Target: a transverse strain of 0.21 % for TiS2 (CdI2 type), tolerance 0.04 %. Variable: strain along [1-100] under uniaxial stress. Calculations: PBE+D3(BJ) in the unnamed plane-wave code. Only the settings -2.4, -1.2, +1.2 and +2.4 % can be run.

The first run, at +2.4 %, gives -0.41 %.

The current value is too low. Since a crystal that is stretched in one direction usually shrinks across it, the next run uses +1.2 %. It gives -0.21 %.

By a linear estimate, the target lies at about -1.3 %. Running at the nearest available setting, -1.2 %, gives 0.22 %.

The target of 0.21 % is met within tolerance, and the search stops here.